Using SIESTA 5.4.2 with PBE, several runs were made to find the thickness of a film with (110) faces at which BN (zinc blende) has an ionisation energy of 6.68 eV, allowing a difference of 0.01 eV. It should be kept in mind that runs are possible only at 5.1, 9, 12.8 and 16.6 Å.

At 5.1 Å, the first calculation gives 6.49 eV.

Since the first result was too low and it came from the setting at the very end of the range, the search had to move in the only direction left. This led to 9 Å, which gave 6.68 eV. This is within the tolerance of the target, so the search ends here.